## Finding the strain along [001] under uniaxial stress at which BaSrHf2O6 (P4/mmm) reaches a target transverse strain

We want the strain along [001] under uniaxial stress at which BaSrHf2O6 (P4/mmm) has a transverse strain of -0.178 %. A tolerance of 0.040 % is allowed. The runs use PBEsol in VASP. Only -2, -1, +1 and +2 % can be used as settings.

We start at -2 %. The result is 0.376 %. So far the value is too high. Physics helps here: a crystal that is stretched in one direction usually shrinks across it. The next run therefore uses +1 % and gives -0.179 %. This meets the target of -0.178 %. The search took two runs. An exact value of -0.178 % would need about +0.99 %, by interpolation between the runs.